This study searches for the pressure that brings the minimum direct gap of TlPbI3 (cubic perovskite) to 0.6 eV, to within 0.1 eV, using PW91 calculations in PySCF. Before these calculations, all structures were relaxed with PBE. Runs can be performed at 0, 2, 4 and 6 GPa, and at no settings in between.

Starting from 0 GPa, the first result is 1.3 eV. The opening run sat at one end of the available settings, and the value it produced was too high. The remaining candidates all lie on one side, so 2 GPa comes next. Its result is 0.9 eV.

According to a straight line through the previous two runs, the target lies at about 3.5 GPa. At 4 GPa, the setting closest to this, the calculation gives 0.6 eV. Since this falls within the tolerance, the search is finished.